This entry looks for a band gap of 1.88 eV, to within 0.08 eV, among 11 films that contain aluminium, calculating one candidate at a time with PBE in Quantum ESPRESSO 7.5.

Earlier calculations already give the mean nearest-neighbour distance of every candidate, listed below.

| candidate | crystal structure | film | mean nearest-neighbour distance (Å) |
|---|---|---|---|
| ScAlO3(11-20) | R3c | 7.7 Å | 1.895 |
| AlRu(110) | CsCl type | 8.5 Å | 2.588 |
| AlP(110) | zinc blende | 17.5 Å | 2.366 |
| CaAl2Si2(11-20) | P-3m1 | 6.2 Å | 2.590 |
| Al2CS(11-20) | R-3m | 9.6 Å | 2.122 |
| Y2AlGe2Sn(100) | C2/m | 5.2 Å | 2.945 |
| Al3As2P(110) | – | 12 Å, P at the surface | 2.419 |
| Al5Ni3Cu2(110) | P4/mmm | 4.1 Å | 2.480 |
| Sc2AlN3(10-10) | P-3m1 | 5.4 Å | 1.943 |
| TiTaAlC(11-20) | R3m | 9.2 Å | 2.272 |
| Al3GaIn2N6(10-10) | P31m | 9.9 Å | 1.918 |

Guiding the choice: in earlier results for films that contain aluminium, those with a larger mean nearest-neighbour distance mostly had a smaller band gap. The search starts with AlP(110), whose band gap comes out at 1.18 eV. Since this falls short, a candidate with a smaller mean nearest-neighbour distance is chosen: Al2CS(11-20) (2.122 Å), which returns 0.16 eV. Against expectation, Al2CS(11-20) lands further from the target. Clearly mean nearest-neighbour distance is not the only factor, and the search continues. With the value too low, ScAlO3(11-20) comes next for its smaller mean nearest-neighbour distance of 1.895 Å, and it gives 3.70 eV. The linear estimate from the last two results is a mean nearest-neighbour distance of about 2.012 Å. Of the crystals left, Sc2AlN3(10-10), at 1.943 Å, is nearest, and it gives 1.88 eV. This is the crystal we were looking for, so the search stops here.